**Searching point defects in crystals that contain nitrogen for a target defect formation energy**

Here there are 14 point defects in crystals that contain nitrogen, and the goal is the one whose defect formation energy comes to 8.794 eV, within 0.200 eV. Each candidate is calculated separately with PET-OMat-S, using UPET. Here is the outward shift of the neighbours for each candidate, taken from earlier calculations:

| candidate | crystal structure | defect | mean outward shift of neighbours (Å) |
|---|---|---|---|
| Zr4CN3 | C2/m | Zr vacancy (next to 2 C and 4 N), cell of 31 atoms | 0.11 |
| Al3Ga3In2N8 | Pm | Al-on-Ga antisite (site 1 of 3), cell of 32 atoms | −0.05 |
| Zr2HfCN2 | P3m1 | Hf vacancy, cell of 23 atoms | 0.10 |
| Li12WMoN8 | P-4m2 | N vacancy (next to 6 Li and 1 Mo), cell of 43 atoms | 0.11 |
| Zr6CN3 | R3 | N vacancy (site 1 of 3), cell of 29 atoms | 0.07 |
| Nb2MoN3 | Cmcm | Nb vacancy, cell of 35 atoms | 0.09 |
| Si4GeSnN8 | R3m | N vacancy (next to 3 Si and 1 Sn), cell of 27 atoms | 0.01 |
| ZrNCl | – | N vacancy, sheet, cell of 23 atoms | 0.03 |
| NbW2CN2 | P3m1 | C-on-N antisite (next to 3 Nb and 3 W), cell of 24 atoms | −0.01 |
| ScAl2GaN4 | Pm | N vacancy (next to 3 Al and 1 Ga), cell of 31 atoms | 0.04 |
| Nb2N | P-31m | N vacancy (site 1 of 2), cell of 26 atoms | 0.02 |
| B2AsN | P-4m2 | As-on-N antisite, cell of 32 atoms | 0.37 |
| Al2GaN3 | P3m1 | Al vacancy (site 2 of 2), cell of 23 atoms | 0.24 |
| TaNbVN3 | Amm2 | V-on-Nb antisite, cell of 30 atoms | −0.04 |

What guides the choice is a trend in earlier results for point defects in crystals that contain nitrogen: where the outward shift of the neighbours is larger, the defect formation energy is mostly higher too. The first calculation is for the Zr vacancy in Zr4CN3, and the result is 5.869 eV. We're below the target, so we pick the Al vacancy in Al2GaN3, whose outward shift of the neighbours of 0.24 Å is larger. That gives 8.698 eV. So the search stops here, since this crystal is the one we were after, found after two runs.